# Which of the crystals that contain zinc has the wanted mean nearest-neighbour distance

We look for a crystal among 13 crystals that contain zinc with a mean nearest-neighbour distance of 2.13 Å. A result within 0.03 Å counts. Each candidate is calculated on its own with SevenNet-0 in SevenNet 0.13.0. For each candidate, the mean atomic mass is known in advance. The values are listed here.

```json
[
  {"candidate": "ZnWO4 (P2/c)", "mean atomic mass (u)": 52.20},
  {"candidate": "Zn3O4 (Fd-3m)", "mean atomic mass (u)": 37.16},
  {"candidate": "Zn4Cu4AsP3 (P-43m)", "mean atomic mass (u)": 56.96},
  {"candidate": "MgZnCu (Imma)", "mean atomic mass (u)": 51.08},
  {"candidate": "Zn2Sn2SbAsP2 (P1)", "mean atomic mass (u)": 78.35},
  {"candidate": "Mn2ZnAu (P4/mmm)", "mean atomic mass (u)": 93.06},
  {"candidate": "Mg3ZnCdO5 (Cm)", "mean atomic mass (u)": 33.07},
  {"candidate": "ZnIn2O4 (Pnma)", "mean atomic mass (u)": 51.29},
  {"candidate": "Zn5Cd3Se3S5 (Cm)", "mean atomic mass (u)": 66.33},
  {"candidate": "MgZnO2 (I-42d)", "mean atomic mass (u)": 30.42},
  {"candidate": "KMgZn3AsO3 (Amm2)", "mean atomic mass (u)": 42.50},
  {"candidate": "HgZnTe2 (I-42d)", "mean atomic mass (u)": 130.29},
  {"candidate": "Zn3BeTe4 (P3m1)", "mean atomic mass (u)": 89.44}
]
```

For crystals that contain zinc, earlier results show that the mean atomic mass and the mean nearest-neighbour distance mostly rise together. So a higher mean atomic mass points to a larger mean nearest-neighbour distance. I chose candidates with this in mind.

Our first candidate is Mg3ZnCdO5, with a calculated mean nearest-neighbour distance of 2.02 Å. That value is too low. We move to a higher mean atomic mass and take KMgZn3AsO3, whose mean atomic mass is 42.50 u. The result is 2.13 Å. The value is close enough to 2.13 Å. This crystal is the answer.